The question here is which of 12 crystals of space group P4/mmm has a shear modulus of 129.9 GPa to within 6.0 GPa. We calculate the shear modulus candidate by candidate with PET-MAD-S 1.6, using UPET 0.3.1.

The volume per atom of each candidate is known from earlier calculations and is listed below.

| candidate | volume per atom (Å³) |
|---|---|
| Rb2NaBiF6 | 18.848 |
| TiNbAl5W | 15.951 |
| K2TaSbO6 | 12.625 |
| ZrNbC2 | 12.078 |
| Rb2SnPbI6 | 49.189 |
| HfNbC2 | 11.754 |
| TiVC2 | 9.592 |
| TiNbC2 | 10.777 |
| Sc2AlGaP4 | 18.137 |
| AgInTe2 | 27.295 |
| HgGeTeS | 24.668 |
| CsScBr2Cl | 30.384 |

For crystals of space group P4/mmm, earlier results indicate that the shear modulus is mostly lower where the volume per atom is larger. We rely on this when choosing candidates.

The first candidate is Rb2NaBiF6, with a shear modulus of 18.9 GPa. The result falls short of the target, which points to a smaller volume per atom. We therefore take TiVC2 (9.592 Å³) and obtain 168.3 GPa. A linear estimate from the two latest results points to a volume per atom around 11.971 Å³, and ZrNbC2 (12.078 Å³) is the nearest candidate still left. It gives 169.4 GPa. Against expectation, the value for ZrNbC2 moved away from the target, so the volume per atom is only part of the picture. We continue nonetheless. Being above the target, this calls for a candidate with a larger volume per atom. Sc2AlGaP4, at 18.137 Å³, gives 53.2 GPa. From a linear estimate based on the last two results, the target corresponds to a volume per atom near 14.138 Å³. The closest remaining candidate is K2TaSbO6 (12.625 Å³), which yields 127.9 GPa. That result lies within the tolerance, which makes this crystal the one sought. The search took five runs in total.